Which biaxial strain in the (001) plane gives HfC (rock salt) a mean nearest-neighbour distance of 2.3178 Å, within 0.0040 Å? Runs with PBE in Quantum ESPRESSO 7.5 are used to find it. Runs are available only at -2.4, -1.6, -0.8 and 0 %.

The first setting is 0 %. It gives 2.3262 Å. The last result was too high. The next setting was chosen on the side indicated by a known effect. That effect is that stretching a crystal usually moves its atoms apart. With −0.8 %, the value is 2.3075 Å. No setting meets the target of 2.3178 Å. The two neighbouring settings −0.8 % and 0 % give results on either side of it. Both miss the tolerance. The best available setting is 0 %, which gives 2.3262 Å. Linear interpolation puts the target near −0.36 %.